Screening crystals that contain arsenic for a given effective electron mass

Which of 11 crystals that contain arsenic has an effective electron mass of 0.175 mₑ, within 0.008 mₑ? The effective electron mass is calculated with PBE in Elk 10.4.9, one candidate at a time. Before these calculations, the structures were relaxed with a different method, PBEsol. The table below gives the band gap of every candidate. These values come from earlier calculations.

```
candidate	structure	band gap (eV)
Al4As3P	P-43m	1.35
Al3AsP2	P3m1	1.35
Al4AsP3	P-43m	1.28
CaZn2As2	P-3m1	0.50
Mg2AsCl	P3m1	1.30
Li3As	Fm-3m	1.19
Al3InAs2P2	P-4m2	1.33
Al2In2SbAsP2	Pmm2	0.44
AlAs	zinc blende	1.47
Al2GaBAs4	P-42m	0.54
CaMg2As2	P-3m1	1.21
```

Earlier work on crystals that contain arsenic shows a trend. A larger band gap mostly comes with a larger effective electron mass. The next candidate is chosen with this in mind.

The first candidate is Al4AsP3. Its effective electron mass comes out at 0.300 mₑ.

Too high. The next candidate should have a smaller band gap. Al2GaBAs4, at 0.54 eV, gives 0.225 mₑ.

The result is too high. We turn to a smaller band gap and choose Al2In2SbAsP2 (0.44 eV). It yields 0.102 mₑ.

From the last two results, a linear estimate gives a band gap of about 0.50 eV. Among the remaining crystals, CaZn2As2 is nearest, at 0.50 eV. The calculation gives 0.196 mₑ.

No crystal was found. The window for the band gap was 0.44 eV to 0.50 eV. This window follows from the data and from the rule behind the search. None of the untried candidates falls inside it. The closest result was 0.196 mₑ, for CaZn2As2.